I wanted to find, among 15 bismuth-doped crystals, one with a change in volume per atom of 3.6 % give or take 0.2 %. Each candidate was calculated in turn with PET-OMat-S in UPET 0.3.1. From earlier calculations I already had the distance to the site's neighbours of each candidate:

\begin{tabular}{lrrr}
\hline
candidate & crystal structure & defect & mean distance to neighbours (Å) \\
\hline
Ta2NbN3 & P-6 & Bi-doped, cell of 36 atoms & 2.285 \\
La2TiPbO6 & R-3 & Bi-doped, cell of 40 atoms & 2.236 \\
Hf2Nb2CN3 & Pm & Bi-doped, cell of 32 atoms & 2.429 \\
Si2GeSnC2 & I-4m2 & Bi-doped, cell of 30 atoms & 2.354 \\
Li2AgSb & Cmcm & Bi-doped, cell of 32 atoms & 3.020 \\
Mg2SiGeN4 & P2\_1 & Bi-doped, cell of 32 atoms & 2.383 \\
In4CuAg3Te8 & P-4 & Bi-doped, cell of 32 atoms & 2.850 \\
Hg4SeS3 & P-43m & Bi-doped, cell of 32 atoms & 2.832 \\
TaNbN2 & P-6m2 & Bi-doped, cell of 36 atoms & 2.416 \\
HfO2 & P2\_1/c & Bi-doped, cell of 24 atoms & 2.294 \\
Li4SeS & R-3m & Bi-doped, cell of 24 atoms & 2.746 \\
ScAuSn & half-Heusler & Bi-doped, cell of 24 atoms & 2.912 \\
ZrHfTi2N4 & I-4m2 & Bi-doped, cell of 32 atoms & 2.380 \\
TiNi4SiO8 & F-43m & Bi-doped, cell of 28 atoms & 2.313 \\
Si8GeSn & R3m & Bi-doped, cell of 40 atoms & 2.658 \\
\hline
\end{tabular}

I chose the next candidate using a trend from earlier results: for bismuth-doped crystals, a larger distance to the site's neighbours mostly means a smaller change in volume per atom.

1. For Bi-doped Hf2Nb2CN3, my first candidate, the change in volume per atom is 3.2 %.
2. The value is too low, so Bi-doped ZrHfTi2N4 is tried next for its smaller distance to the site's neighbours of 2.380 Å. It gives 3.9 %.
3. Linearly, the last two results point to a distance to the site's neighbours of about 2.401 Å. The nearest remaining crystal is Bi-doped TaNbN2 with 2.416 Å. It comes out at 2.5 %.
4. To bring the value up, Bi-doped Mg2SiGeN4 is chosen for its smaller distance to the site's neighbours (2.383 Å). Result: 3.6 %.

This is the one, and the search ends here.